**Screening of crystals that contain nitrogen by density**

The question addressed was which of 12 crystals that contain nitrogen would have a density of 9.2 g/cm³ with a tolerance of 0.2 g/cm³. Calculations with r2SCAN in VASP were performed on one candidate at a time.

The candidates are listed below together with their mean atomic mass, which was known in advance.

```
candidate     structure  mean atomic mass (u)
ZrTi2N3           P-3m1                  38.2
Si3C3N8              Pm                  16.6
Hf2TiCN2           Imm2                  74.1
InAlN2           Pca2_1                  42.5
Ga3B2SbAs3N3       P31m                  51.6
Sc3GaN4          P4/mmm                  32.6
KNO3                R3m                  20.2
Al5InN6          P4/mmm                  27.8
B3Sb2N5             R3m                  34.6
TiAlN             I-4m2                  29.6
HfTiCN            I-4m2                  63.1
TaNb5N6            Imm2                  60.8
```

The choice of candidates was guided by earlier results for crystals that contain nitrogen, in which the density was mostly higher where the mean atomic mass was higher. The search began with TiAlN, which gave a density of 4.2 g/cm³. Being too low, the result led to the choice of HfTiCN, a crystal with a higher mean atomic mass of 63.1 u, which yielded 9.5 g/cm³. By a linear estimate from the two latest results, the target corresponds to a mean atomic mass of about 61.2 u. The closest remaining candidate, TaNb5N6 at 60.8 u, yielded 9.3 g/cm³. This crystal satisfied the requirement of 9.2 g/cm³, and the search closed after three runs.